At which biaxial strain in the (001) plane does the volume per atom of Hf2TiNbO8 (P-42m) reach 10.67 Å³, within 0.02 Å³? Calculations with SevenNet-0 in SevenNet answer this. Calculations are available only at the following settings: -1.5, -0.75, 0, +0.75 and +1.5 %.

A first calculation at 0 % yields 10.87 Å³. So far the result is too high. It is known that stretching a crystal usually gives it more volume. The search therefore continues with −1.5 % and obtains 10.66 Å³. This lies within the tolerance of the target, so the search ends after two runs. Between the runs, an interpolation places 10.67 Å³ at about −1.429 %.